# The share of N replaced by C at which Ta4Nb2N3 (Cm) attains a given density

Calculations with MACE-MPA-0 in MACE 0.3.16 serve to find the share of N replaced by C at which the density of Ta4Nb2N3 (Cm) equals 12.539 g/cm³ within 0.020 g/cm³. Runs could be performed at 0, 33.3, 66.7 and 100 % and at no other settings.

A first calculation at 33.3 % gives 12.698 g/cm³.

The value is too high, but one run cannot show the direction. A second run at 0 % gives 12.869 g/cm³.

A linear estimate from the last two runs puts the target near 64 %. The closest setting available is 66.7 %, which gives 12.581 g/cm³.

The target lies further on, and the run at 100 % yields 12.472 g/cm³.

Between the neighbouring settings 66.7 % and 100 % the value passes through the target of 12.539 g/cm³, but neither result is within the tolerance. Of the two, 66.7 % comes closest, with 12.581 g/cm³. Interpolating linearly, the target would be reached near 80 %.